### Finding a crystal with a specified maximum zone-centre phonon frequency without LO shift among crystals of three elements

Which of 11 crystals of three elements has a maximum zone-centre phonon frequency without LO shift of 902.02 cm⁻¹, within 30.00 cm⁻¹? This was determined by calculating the maximum zone-centre phonon frequency without LO shift of one candidate at a time in VASP with PBEsol.

Earlier calculations provide volume per atom for all candidates, as summarised below.

| candidate | structure | volume per atom (Å³) |
|---|---|---|
| Hg6SeS5 | P3m1 | 26.083 |
| LiTiAg2 | Heusler | 15.824 |
| LiScO2 | P6_3/mmc | 12.400 |
| ScRh3C | Pm-3m | 13.250 |
| NbAlO4 | C2/c | 9.389 |
| Ag2PdBr4 | P4/mmm | 24.824 |
| GaInS2 | Pmn2_1 | 21.357 |
| LaNi2P2 | I4/mmm | 14.909 |
| TiSi3O8 | C2/m | 8.469 |
| LiBO2 | I-42d | 7.174 |
| Cs2HgSe2 | Pbam | 39.891 |

The choice was guided by a trend seen in earlier results for crystals of three elements: a larger volume per atom mostly comes with a lower maximum zone-centre phonon frequency without LO shift.

Starting with NbAlO4, a value of 780.39 cm⁻¹ is found.

Too low a value is obtained, so the search moves to a smaller volume per atom. LiBO2, at 7.174 Å³, gives 955.97 cm⁻¹.

Taking the last two results as a straight line, the target corresponds to a volume per atom of roughly 7.855 Å³. TiSi3O8 (8.469 Å³) is the nearest remaining candidate, and 883.47 cm⁻¹ is obtained for it.

This crystal is thus the one that was sought, found after three runs.